### Ta (bcc): finding the share of Ta replaced by W that gives the wanted longitudinal speed of sound

Here we look for a share of Ta replaced by W that brings the longitudinal speed of sound of Ta (bcc) to 4.365 km/s. The tolerance is 0.050 km/s. The runs use EAM in LAMMPS. The calculations can be done at 0, 25, 50, 75 and 100 %. No other settings are available.

We start at 50 %. The result is 4.590 km/s. This is above the target. One point alone shows no direction, so we add a run at 25 %. It gives 4.344 km/s. The run at 25 % gives 4.344 km/s, which meets the target. The search took two runs. If we interpolate between the runs, the value hits exactly 4.365 km/s at about 27.1 %.